**Change in volume per atom of KLaHf2O6 (Fm-3m) as a function of pressure**

We want the pressure at which KLaHf2O6 (Fm-3m) has a change in volume per atom of -3.27 %, with a tolerance of 0.20 %. Each run is a PBE calculation in VASP 6.6.1. Only the following settings can be used in a run: 3, 6, 9 and 12 GPa.

Starting at 3 GPa, the calculation gives -1.69 %.

The result of the first run, made at the edge of the range of settings, was above the target. This leaves settings on one side only. Of these, 6 GPa is run next, with the result -3.25 %. This result is within the tolerance, and the search ends after two runs.